At what share of Ge replaced by Si does the formation energy of SrEuGe4 (I-4m2) reach -0.436 eV/atom, to within 0.001 eV/atom? This question is addressed here by calculations with PET-OMat-S in UPET 0.3.1. The set of settings at which calculations were possible is limited to 0, 25, 50, 75 and 100 %.

The search begins at 25 %, where the value obtained is -0.477 eV/atom.

This value is too low. Since a single run does not indicate in which direction to proceed, a second calculation is made at 0 %, which yields -0.503 eV/atom.

The last two results, joined by a straight line, indicate a setting of about 64 %. The next run uses the closest available value, 75 %, and gives -0.439 eV/atom.

The value approached the target without reaching it, so the setting is taken further, to 100 %, where the result is -0.436 eV/atom.

This lies within the tolerance around the target of -0.436 eV/atom, and the search ends after four runs.